For Zn5NiO6 (P3m1), we searched for the biaxial strain in the (0001) plane at which the strain normal to the plane equals 2.22 % to within 0.20 %, using CHGNet 0.3.0 as implemented in the chgnet package. The setting can take only the values -2, -1, +1 and +2 %, and no other values were available for the calculations.

At +1 %, the first calculation yields -1.12 %.

At this point the value is too low. It is known that a crystal that is stretched in a plane usually gets thinner across it. Following this, we chose -2 %, which gives 2.19 %.

At -2 %, the result of 2.19 % lies within the tolerance, and the search ends after two runs.